### Zn2SeS (Cm): reaching a set minimum direct gap by adjusting thickness of a film with (010) faces

The aim of this search is the thickness of a film with (010) faces that brings the minimum direct gap of Zn2SeS (Cm) to 3.2 eV within 0.1 eV. All runs use PBE in SIESTA 5.4.2. The crystal structures used here had already been relaxed with PBEsol before I ran these calculations. For this question I am limited to the settings 3.9, 5.8, 7.8 and 9.7 Å, and I cannot place runs between them.

At 5.8 Å I get 2.7 eV. The result lies below the target. To find out which way to go, I added a run at 3.9 Å, with a result of 3.2 eV. That is close enough to the target of 3.2 eV, and the search ends here.